Task: find the pressure that brings the lattice parameter a of CuO (P4_2/mmc) to 2.9092 Å. The result may deviate by 0.0030 Å. We compute with PBE in Quantum ESPRESSO. The search is limited to the settings 0, 2, 4, 6 and 8 GPa.

We start at 2 GPa. The result is 2.9276 Å. The value so far is too high. We know that pressure usually shortens the lattice parameters. The next setting is therefore 6 GPa. It gives 2.8902 Å. From the last two runs, a straight line gives about 4.0 GPa. We take 4 GPa, the nearest setting. It returns 2.9112 Å. This is within the tolerance. The search ends.